The question is which share of Sb replaced by Bi brings the lattice parameter a of Sb2S3 (C2/m) to 14.38 Å within 0.01 Å. I calculate this with rev-vdW-DF2 in VASP 6.6.1. I can give results for 0, 25, 50, 75 and 100 % only, since these are the settings at which runs are possible.

At 75 %, the first result is 14.48 Å.

This is above the target, and one run does not show which way to move. A second run at 25 % gives 14.38 Å.

This is within the tolerance, so I stopped after two runs.